Tuning the lattice parameter c of TaNb (CsCl type) by share of Ta replaced by Mo

It is to be determined at which share of Ta replaced by Mo the lattice parameter c of TaNb (CsCl type) reaches 5.606 Å, within 0.007 Å. This is answered by calculations with PET-OMat-S in UPET. Only the settings 0, 33.3, 66.7 and 100 % are available for runs.

The search is started at 66.7 %, where 5.620 Å is found. With the value too high and the direction unknown, the next run is placed at 33.3 %, where 5.732 Å is found. The value moved away from the target. The setting is therefore changed in the opposite direction, to 100 %, where 5.601 Å is obtained. With this result inside the tolerance, the search is complete after three runs. The setting at which exactly 5.606 Å would be reached is estimated at about 91.2 % by interpolating between the runs.

The table below lists each run described above, in the order of execution.

<table>
<tr><th>share replaced (%)</th><th>c (Å)</th></tr>
<tr><td>66.7</td><td>5.620</td></tr>
<tr><td>33.3</td><td>5.732</td></tr>
<tr><td>100</td><td>5.601</td></tr>
</table>